## A target maximum zone-centre phonon frequency without LO shift among crystals that contain iridium

Which of 10 crystals that contain iridium comes to a maximum zone-centre phonon frequency without LO shift of 189.0 cm⁻¹, within 20.0 cm⁻¹, is found by calculating the candidates one after another with revPBE in SIESTA. To guide the choice, the table below gives the mean atomic mass of each candidate, which is known in advance.

| candidate | mean atomic mass (u) |
|---|---|
| IrSn2 (fluorite) | 143.2 |
| NbIr3 (Cu3Au type) | 167.4 |
| IrRu (CsCl type) | 146.6 |
| ZnIr2B2 (I4/mmm) | 94.3 |
| TaIrO4 (Cmmm) | 72.9 |
| NiIrSi (P6_3/mmc) | 93.0 |
| ZrIr3 (Cu3Au type) | 167.0 |
| TiAlCoIr (Pmmm) | 81.5 |
| IrRu (P4/mmm) | 146.6 |
| HfIr3 (Cu3Au type) | 188.8 |

In earlier results for crystals that contain iridium, the mean atomic mass and the maximum zone-centre phonon frequency without LO shift have mostly moved in opposite directions, so that a higher mean atomic mass meant a lower maximum zone-centre phonon frequency without LO shift. The search follows this trend.

For NbIr3, tried first, the maximum zone-centre phonon frequency without LO shift is 161.6 cm⁻¹. To bring the value up toward the target, we take ZrIr3, with a lower mean atomic mass of 167.0 u. Its result is 202.4 cm⁻¹. The search stops at ZrIr3, whose result of 202.4 cm⁻¹ meets the target, after two runs.